Among 12 crystals that contain molybdenum, the one with a volume per atom of 23.0 Å³, within 0.1 Å³, is sought. The volume per atom is calculated for one candidate at a time, with PBE+D3(BJ) in GPAW 26.7.0.

The mean atomic mass of each candidate is available beforehand. It is shown here.

| candidate | structure | mean atomic mass (u) |
|---|---|---|
| TaMoTe3S | P3m1 | 115.3 |
| VMo3S8 | P-6m2 | 49.6 |
| Ti2MoSnS8 | P3m1 | 47.2 |
| V2Mo2Se3S5 | P3m1 | 57.6 |
| W3MoTeSe4S3 | Pm | 98.9 |
| WMoS4 | P-3m1 | 68.0 |
| TaMoS4 | P-6m2 | 67.5 |
| ReMo3S8 | Cm | 60.9 |
| TaNbMo2O11 | R3m | 42.8 |
| PtMoTe2S2 | P3m1 | 101.7 |
| WMo3TeSe7 | P3m1 | 96.0 |
| WMoSe3S | P3m1 | 91.5 |

For crystals that contain molybdenum, earlier results indicate that mean atomic mass and volume per atom mostly rise together. The candidates are chosen with this in mind. The search begins with PtMoTe2S2. It gives 20.3 Å³. Too low a value is found. Next comes TaMoTe3S, whose mean atomic mass is higher, at 115.3 u. The result is 23.0 Å³. This crystal is accordingly the one looked for, and no further crystals are examined.